Goal: a work function of 3.954 eV for TiCoSi (P-62m), within 0.004 eV, by tuning the thickness of a film with (10-10) faces. Calculations: PBEsol in VASP. My runs have to be done at one of 5.2, 10.3, 15.5 and 20.6 Å.

I started at 20.6 Å and got 3.968 eV.

My starting point was already at the end of the range, and the result there was too high. That leaves only one direction to go, so the next run was 15.5 Å, which gave 3.955 eV. Close enough to 3.954 eV. Search done.